## Looking for the right formation energy among crystals of four elements

We're looking among 11 crystals of four elements for one with a formation energy of -0.70 eV/atom, to within 0.07 eV/atom. We work through them one by one, using r2SCAN in the unnamed code. The table below gives the mean atomic mass for all candidates, known in advance.

```
candidate           mean atomic mass (u)
AlGa2In2As5 (R3m)                   77.1
GeBi2Te3Se (Imm2)                  136.1
Zr3HfNb4N8 (P-6m2)                  58.5
MgGeSn2O6 (R3)                      43.0
Sr2TiNbO6 (P4/mmm)                  41.2
Zr2TiNbN4 (P4/mmm)                  47.4
TaWSi2Ge2 (Cmmm)                    94.4
Ta4Cr3RuN4 (I4mm)                   86.4
TiZnCS (R3m)                        39.3
Cd2Si2AsP3 (C2)                     56.1
Nb4Ru2CN (P-3m1)                    75.0
```

For crystals of four elements, a higher mean atomic mass has mostly gone with a higher formation energy in earlier results, so that's a useful guide here.

The first candidate is Zr3HfNb4N8, which gives -1.56 eV/atom. Too low. Next is Ta4Cr3RuN4, whose mean atomic mass is higher at 86.4 u, and it gives -0.78 eV/atom. Fitting a straight line through the last two results, we'd want a mean atomic mass of roughly 89.3 u. TaWSi2Ge2 comes closest among the rest at 94.4 u. It gives -0.15 eV/atom. Think of it as a window on mean atomic mass, from 86.4 u up to 94.4 u. The results so far, together with the rule behind the search, say the crystal for -0.70 eV/atom belongs in there. No candidate we still have untried is inside the window. Ta4Cr3RuN4 is the closest, with -0.78 eV/atom.